The task is to pick from 10 crystals of space group Fmm2 the one whose maximum atomic spin moment is 2.683 μB, to within 0.200 μB. Each candidate in turn is calculated with PBEsol, using the unnamed plane-wave code. From earlier calculations, the candidates have these volumes per atom:

<table>
<tr><th>candidate</th><th>volume per atom (Å³)</th></tr>
<tr><td>Fe4Co6NiPt</td><td>11.2</td></tr>
<tr><td>Fe2CoNiB2</td><td>8.5</td></tr>
<tr><td>LuVCd</td><td>20.4</td></tr>
<tr><td>MnFeCo2B2</td><td>8.5</td></tr>
<tr><td>GaFe2AgTe4</td><td>27.6</td></tr>
<tr><td>La3Gd3Ga2O10</td><td>14.6</td></tr>
<tr><td>La3Eu3Ga2O10</td><td>14.1</td></tr>
<tr><td>LuVIn</td><td>20.6</td></tr>
<tr><td>MnFe2NiB2</td><td>8.7</td></tr>
<tr><td>FeCu2SnS4</td><td>19.0</td></tr>
</table>

In crystals of space group Fmm2, a larger volume per atom tends to come with a larger maximum atomic spin moment. Earlier results show this, and it steers the next pick. We start with MnFeCo2B2, which gives 1.444 μB. This lies below the target. We move to a larger volume per atom and pick La3Eu3Ga2O10 (14.1 Å³). It gives 6.453 μB. With a straight line through the last two results, we expect the target near a volume per atom of 9.9 Å³. We take MnFe2NiB2 (8.7 Å³) and get 1.938 μB. The value is too low. Next comes Fe4Co6NiPt, whose volume per atom is larger, at 11.2 Å³. It gives 2.568 μB. The target was 2.683 μB, and this crystal meets it. We stop after four runs.